The aim is to find which of 12 crystals that contain niobium has a density of 5.618 g/cm³ to within 0.200 g/cm³. Candidates are taken one at a time and calculated with PBEsol in the unnamed code. The table below lists the mean atomic mass of each candidate, which is already known.

| candidate | mean atomic mass (u) |
|---|---|
| TaNb2N3 (P-6m2) | 68.13 |
| Mg2Nb2O7 (C2/m) | 31.49 |
| Ti3NbO8 (Cm) | 30.37 |
| Zr4NbN5 (R-3m) | 52.78 |
| LiNbSe3 (R3c) | 67.35 |
| TiNbSe4 (Cmmm) | 76.11 |
| Ti2NbMoSi4 (Pmm2) | 49.62 |
| BaSrZrNbO6 (F-43m) | 50.51 |
| NaLi3Nb4O12 (C2) | 30.37 |
| HfNb3N4 (P-6m2) | 64.15 |
| NbRuSi2 (I-4m2) | 62.54 |
| TaNbO5 (P1) | 50.55 |

Earlier results for crystals that contain niobium show that those with a higher mean atomic mass mostly also have a higher density. We used this to guide the choice of candidates.

The first candidate is NbRuSi2, and its density comes out as 7.401 g/cm³.

The result is above the target. We therefore pick Ti2NbMoSi4, whose mean atomic mass is lower at 49.62 u, and obtain 5.546 g/cm³.

This crystal is the one the search was after. Finding it took two runs in total.